We want to find the share of Ge replaced by Si at which GeO2 (rutile) attains a Debye temperature of 1156 K, to within 20 K. This is done with a series of calculations using PET-OMAD-S in UPET 0.3.1. The calculations, however, can only be carried out at 0, 25, 50, 75 and 100 %, and at no other settings.

A first calculation at 25 % returns 785 K. So far the value is below the target. To learn which way to go, we make a second run at 50 %, and it returns 882 K.

The previous step moved toward the target without reaching it. We therefore continue to 75 %, where the result is 1015 K. Since the value moved toward the target but fell short, we go on to 100 % and obtain 1147 K. This meets the target of 1156 K within the tolerance, and so the search is finished.